## Adjusting biaxial strain in the (001) plane to reach a target mean nearest-neighbour distance in Si5GeC4 (I-4)

This search looks for the biaxial strain in the (001) plane that brings the mean nearest-neighbour distance of Si5GeC4 (I-4) to 1.951 Å within 0.001 Å. All runs use PBE in the unnamed plane-wave code. We can run the calculations at -1, -0.5, 0, +0.5 and +1 %, and at no other settings.

A first run at 0 % comes out at 1.960 Å. The value so far is too high. Because stretching a crystal usually moves its atoms apart, the next run uses -1 %, which gives 1.951 Å. The search is complete after two runs, since the value meets the tolerance.